We ask which of 10 crystals of space group R-3m has a mean nearest-neighbour distance of 1.984 Å, within 0.040 Å. We compute the mean nearest-neighbour distance for one candidate at a time with MACE-MPA-0 in MACE. Each candidate is listed with its known mean atomic mass.

```
candidate  mean atomic mass (u)
CoNi                       58.8
NaSbTe2                   100.0
Au3Pd3Sn2                 143.4
ZrVN2                      42.5
TaNbCo4                    84.9
Ge5SnN8                    42.4
Fe3Bi3S8                   75.1
KGaO2                      35.2
KYS2                       48.0
Ca3P2O8                    23.9
```

Previous results on crystals of space group R-3m indicate that the mean nearest-neighbour distance is mostly larger where the mean atomic mass is higher. The search relies on this trend.

The search begins with Au3Pd3Sn2. Its mean nearest-neighbour distance is 2.786 Å. This exceeds the target. The next candidate has a lower mean atomic mass. We choose Fe3Bi3S8, with 75.1 u, which yields 2.409 Å. The result is too high. We therefore pick a crystal with a lower mean atomic mass: Ge5SnN8, at 42.4 u. It gives 1.968 Å. The search is complete after three runs, as this crystal meets the target within the tolerance.